The search concerned MgGeN2 (R-3m): at which biaxial strain in the (0001) plane would its refractive index be 2.432, within 0.005? It was carried out with r2SCAN in the unnamed plane-wave code. The calculations started from structures that had already been relaxed with PBEsol. No settings other than -2, -1, 0, +1 and +2 % could be used for the runs.

Starting at 0 %, the calculation gave 2.404. As the result lay below the target and the direction was not yet known, a second run was made at +1 %. This gave 2.429. It fell within the tolerance, so the search stopped at this point.